## Screening crystals that contain lanthanum for a target elastic constant C11

This workflow searches 11 crystals that contain lanthanum for an elastic constant C11 of 80 GPa, accepting results within 10 GPa. Each candidate is calculated in turn with PBEsol in VASP 6.6.1.

Values of mean nearest-neighbour distance from earlier calculations are available for all candidates:

```
candidate         structure  mean nearest-neighbour distance (Å)
La3Sn            Cu3Au type                                 3.50
La3In            Cu3Au type                                 3.51
LaVBN                P4/nmm                                 1.96
LaSe              rock salt                                 3.01
LaCuO3     cubic perovskite                                 2.07
NaLaSn2O6            P4/mmm                                 2.18
LaOF                   R-3m                                 2.44
LaRh2Si2             I4/mmm                                 2.55
LaScAl2O6             Fm-3m                                 2.00
CsLaSe2                R-3m                                 3.16
LaCuSb2              P4/nmm                                 2.90
```

In earlier results for crystals that contain lanthanum, crystals whose mean nearest-neighbour distance is larger mostly have an elastic constant C11 that is lower. This trend steers the search.

1. We begin with LaOF, which gives 196 GPa.
2. The result lies above the target. We therefore move to a larger mean nearest-neighbour distance and try LaSe (3.01 Å), which gives 196 GPa.
3. Too high. The next choice is La3In, whose mean nearest-neighbour distance of 3.51 Å is larger, and it yields 64 GPa.
4. A linear estimate from the last two results suggests a mean nearest-neighbour distance of roughly 3.45 Å. The nearest remaining candidate is La3Sn, at 3.50 Å, which yields 74 GPa.

With this result inside the tolerance, the crystal sought has been found.